Locating a wanted band gap among crystals that contain arsenic

Which of the 8 crystals that contain arsenic reaches a band gap of 1.145 eV, within 0.060 eV, follows from calculations with HSE06@PBE in GPAW, run for one candidate at a time. A separate method, PBE, supplies the relaxed crystal structures used here.

The candidates and their known mean atomic masses are as follows.

| candidate | structure | mean atomic mass (u) |
|---|---|---|
| In5AsP4 | I-4 | 77.3 |
| Ga4As3P | Cm | 66.8 |
| Al4Ga2InAs6P | Cm | 60.2 |
| GaB5As6 | Cm | 47.8 |
| Mg4As2BrCl | P2/m | 45.3 |
| Al3AsN2 | Cmc2_1 | 30.6 |
| BaSrAs4O12 | P2/m | 39.8 |
| Al3GaInAs3P2 | Cm | 55.2 |

Among crystals that contain arsenic, a higher mean atomic mass mostly goes with a smaller band gap, according to earlier results. The search uses this to choose candidates. Starting with BaSrAs4O12, the search obtains 4.884 eV. The value is too high, so In5AsP4, with a higher mean atomic mass of 77.3 u, comes next and gives 0.877 eV. Since the value lies below the target, the search picks Al4Ga2InAs6P, whose mean atomic mass of 60.2 u is lower. It gives 1.654 eV. A straight line through the last two results puts the target at a mean atomic mass of about 71.4 u. Among the remaining candidates, Ga4As3P comes nearest (66.8 u) and gives 1.204 eV. The search ends here, after four runs, with this crystal as the answer.